Target: a band gap of 2.18 eV, within 0.20 eV. Candidates: 13 crystals that contain magnesium. Each is calculated in turn with PBE in CP2K. Candidates with their known mean atomic mass:

```
candidate	mean atomic mass (u)
MgZnCd2S4 (P3m1)	55
Mg2TeS (P-4m2)	52
Mg3Pd3As4 (P-43m)	69
Ca2MgF6 (P-3m1)	24
Mg4SiGe (P4/nmm)	33
MgGeO3 (I4/mcm)	29
MgPbS2 (R3m)	74
Mg4TeSeS2 (Cmmm)	46
MgCd4O5 (R3m)	55
Mg2ZrTiO6 (R3)	28
Y2Mg (R32)	67
LiMgPdSb (F-43m)	65
MgMnSeO (Cm)	44
```

In earlier results for crystals that contain magnesium, mean atomic mass and band gap mostly move in opposite directions. A candidate with a higher mean atomic mass is therefore expected to have a smaller band gap.

Mg3Pd3As4 comes first. Its band gap is 0.00 eV. Since the value is too low, Mg2TeS is tried next for its lower mean atomic mass of 52 u. It gives 1.73 eV. The last two results, joined by a straight line, reach the target at a mean atomic mass of about 48 u. Of those left, Mg4TeSeS2 (46 u) is closest. It gives 0.78 eV. Mg4TeSeS2 breaks the rule of thumb by moving away from the target. The mean atomic mass is not the only factor. The search continues from here. Since the value is too low, Mg4SiGe is tried next for its lower mean atomic mass of 33 u. It gives 0.27 eV. Contrary to the guide, Mg4SiGe moves the result away from the target. Other factors besides the mean atomic mass matter here. The search continues. Since the value is too low, Ca2MgF6 is tried next for its lower mean atomic mass of 24 u. It gives 6.31 eV. Linear estimate: a mean atomic mass of about 30 u. Nearest remaining candidate: MgGeO3, at 29 u. Result: 2.06 eV. The result lies within the tolerance, so this is the crystal being sought.